**Finding the pressure that gives BaTiO3 (P4mm) a wanted density**

Using PBE in VASP, we calculate the density of BaTiO3 (P4mm) at several values of the pressure until it reaches 5.89 g/cm³, within 0.02 g/cm³. Here the available settings are 0, 2.5, 5 and 7.5 GPa, and results exist for no others.

The first run, at 0 GPa, gives 5.74 g/cm³. As the value we have is too low, we use the fact that pressure raises the density to decide where to go next. This points to 2.5 GPa, for which the calculation gives 5.88 g/cm³. The result agrees with 5.89 g/cm³ to within the tolerance, and no further runs are needed.